To find a crystal with a mean nearest-neighbour distance of 2.6163 Å within 0.0300 Å among 8 crystals of space group Cm, candidates are calculated one after another with MACE-MPA-0+D3(BJ) in MACE. The table gives the known mean atomic mass of every candidate.

```
candidate       mean atomic mass (u)
AlGa3In2Sb2As4                 84.08
W2Se3S                        106.11
Mg3HgTe2S2                     74.10
LiPSe2                         48.96
AlGa7N8                        39.19
Ti4SN4O                        29.56
Hf4Se7S                       108.23
In6Se5S                        92.99
```

For crystals of space group Cm, earlier results link a higher mean atomic mass with a larger mean nearest-neighbour distance in most cases, which indicates where to look next.

The first candidate is LiPSe2, with a mean nearest-neighbour distance of 2.3586 Å. With the result below the target, the search moves to a higher mean atomic mass and takes Mg3HgTe2S2 (74.10 u), which gives 2.5634 Å. A straight line through the last two results puts the target at a mean atomic mass of about 80.59 u. Of the remaining candidates, AlGa3In2Sb2As4 comes nearest with 84.08 u and gives 2.5228 Å. Contrary to the rule of thumb, AlGa3In2Sb2As4 takes the value further from the target, which shows that the mean atomic mass alone does not decide it. The search goes on. The next candidate, In6Se5S, has a higher mean atomic mass of 92.99 u, chosen because the last result was too low. Its result is 2.6283 Å. This is the crystal sought, and the search ends.